This page records a search for the share of Ni replaced by Ag that brings the lattice parameter a of MgNiSb (half-Heusler) to 6.26 Å (tolerance 0.05 Å), using PET-OMAD-S as implemented in UPET. Only the following settings can be computed: 0, 25, 75 and 100 %.

At 25 %, the initial calculation yields 6.12 Å.

The value is too low. To establish which way to move, a further run is made at 100 %, with the result 6.47 Å.

From a linear estimate based on the last two runs, about 55 % is expected to give the target. The calculation is therefore run at 75 % and returns 6.36 Å.

The search ends without a setting that satisfies the tolerance. The target, 6.26 Å, falls between the results for the adjacent settings 25 % and 75 %. Of these, 75 % comes closest, giving 6.36 Å. Interpolating linearly, the target would be reached at approximately 54 %.